This entry searches for the biaxial strain in the (110) plane at which the density of GeSn (I-4m2) is 6.632 g/cm³, allowing 0.009 g/cm³. PBE calculations in GPAW 26.7.0 supply the values. Runs are possible only at the following settings: -1, -0.5, 0, +0.5 and +1 %.

First run: at -1 %, the value is 6.818 g/cm³.
So far the result is too high. It is known that stretching a crystal usually lowers its density. That points to -0.5 % as the next setting, and it gives 6.769 g/cm³.
From the last two runs, a linear estimate gives +0.90 %. The closest setting available is +1 %, and it gives 6.631 g/cm³.
The result is within the tolerance, so no further runs are needed. The search took three runs in total.

The runs described so far are listed below in the order in which they were done.

| strain (%) | density (g/cm³) |
|---|---|
| -1 | 6.818 |
| -0.5 | 6.769 |
| 1 | 6.631 |